## Step by step: choosing the biaxial strain in the (0001) plane for a wanted density of states near the Fermi level in NbMnAs2 (P-3m1)

The task: find the biaxial strain in the (0001) plane at which NbMnAs2 (P-3m1) has a density of states near the Fermi level of 0.59 states/eV per atom, give or take 0.01 states/eV per atom. Calculations with LDA, run in Quantum ESPRESSO 7.5, will answer it. One detail to keep in mind is that the crystal structures were relaxed with PBEsol before these calculations were made. In this tutorial, the only settings we can run are -2, -1, 0, +1 and +2 %.

At 0 %, the first run comes out at 0.63 states/eV per atom. This value is above the target, and one point alone does not show the direction to move. A second run at +1 % gives 0.67 states/eV per atom. From the last two runs, a linear estimate puts the target at roughly -1.0 %. We take -1 %, the nearest available setting, and obtain 0.59 states/eV per atom. That is within the tolerance of the target, so the search is finished.